Finding the share of Ba replaced by Sr at which BaO (NiAs type) reaches a target density

Question: what share of Ba replaced by Sr gives BaO (NiAs type) a density of 5.805 g/cm³, within 0.060 g/cm³? The runs below use mBEEF as implemented in VASP. Available settings: 0, 33.3, 66.7, 83.3 and 100 %. Calculations at other settings are not possible.

At 83.3 %, the result is 5.209 g/cm³. That is too low, and one run does not show which way to go, so I try 100 %. It gives 4.980 g/cm³. From a straight line through the last two points, the target lies at roughly 40 %. I use 33.3 % and get 5.806 g/cm³. This result lies within the tolerance of the target, and I stop after three runs.